**Which strain along [001] under uniaxial stress gives the wanted volume per atom for BaSn2PbO6 (P4/mmm)**

The volume per atom of BaSn2PbO6 (P4/mmm) should come to 13.901 Å³, within 0.005 Å³. The question is which strain along [001] under uniaxial stress achieves this. Runs with r2SCAN in VASP 6.6.1 are used to find out. The search is limited to -0.5, 0, +0.5 and +1 %. Runs cannot be made at any other setting.

The opening run uses +1 %. It yields 13.938 Å³. So far the result is too high. Since stretching a crystal usually gives it more volume, the search moves to 0 %. That run gives 13.866 Å³.

A straight line through the last two runs reaches the target at about +0.49 %. The nearest available setting is +0.5 %. It gives 13.902 Å³. That is close enough to 13.901 Å³. No further runs are needed.